**Locating a prescribed maximum zone-centre phonon frequency without LO shift within crystals that contain lanthanum**

This section searches 10 crystals that contain lanthanum for a maximum zone-centre phonon frequency without LO shift of 1330 cm⁻¹, with a tolerance of 50 cm⁻¹. The calculations use PET-OMat-S in UPET 0.3.1 and proceed candidate by candidate.

Earlier calculations give the bulk modulus of every candidate. These values are collected in the following table.

| candidate | structure | bulk modulus (GPa) |
|---|---|---|
| LaMo2B2 | I4/mmm | 98 |
| La2AlNiO6 | P4/mmm | 174 |
| LaVZn2 | P4/mmm | 54 |
| La2CuAg | P4/mmm | 50 |
| LaB6 | Pm-3m | 172 |
| La2MnFeO6 | Fm-3m | 113 |
| LaVN2 | P4/mmm | 145 |
| LaYB8C4 | I4/mmm | 218 |
| La2ZnPt | P4/mmm | 58 |
| LaAl2BiO6 | P4/mmm | 190 |

The choice is guided by a trend seen in earlier results for crystals that contain lanthanum. In these, the maximum zone-centre phonon frequency without LO shift is mostly higher where the bulk modulus is higher. Starting with LaVN2, we obtain 533 cm⁻¹. The result falls short of the target. We therefore turn to LaYB8C4, whose bulk modulus of 218 GPa is higher. Its value is 1360 cm⁻¹. This lies within the tolerance. This crystal is the one that was sought.